We want to find, among 12 crystals of two elements, one with a density of 9.58 g/cm³, give or take 0.30 g/cm³. Candidates are calculated one after another with PBEsol in VASP.

The table below gives the mean atomic mass of each candidate, which is already known.

```
candidate           mean atomic mass (u)
MnTe (wurtzite)                     91.3
LaCe7 (Fm-3m)                      140.0
Si9Pb (I-4m2)                       46.0
ZrRh (CsCl type)                    97.1
Nb3Sb2 (R-3m)                      104.4
ScB12 (Fm-3m)                       13.4
Al3Ag (P4/mmm)                      47.2
Si13Ge (R3m)                        31.3
Hf3Ag (Cu3Au type)                 160.8
YAl4 (Imma)                         39.4
Al5Ir (I4/mcm)                      54.5
Ba3Sn2 (P4_32_12)                  129.9
```

The choice is guided by earlier results for crystals of two elements, in which candidates with a higher mean atomic mass mostly have a higher density.

Starting with Si9Pb, the result is 3.53 g/cm³. Since the value is too low, a crystal with a higher mean atomic mass comes next. That is Ba3Sn2, at 129.9 u, and it yields 5.68 g/cm³. This is below the target, so we move to a crystal with a higher mean atomic mass, namely Hf3Ag (160.8 u), which gives 13.45 g/cm³. The linear estimate from the last two results is a mean atomic mass of about 145.4 u. The closest remaining candidate is LaCe7, at 140.0 u, which gives 9.44 g/cm³. This crystal is the one sought, which ends the search after four runs.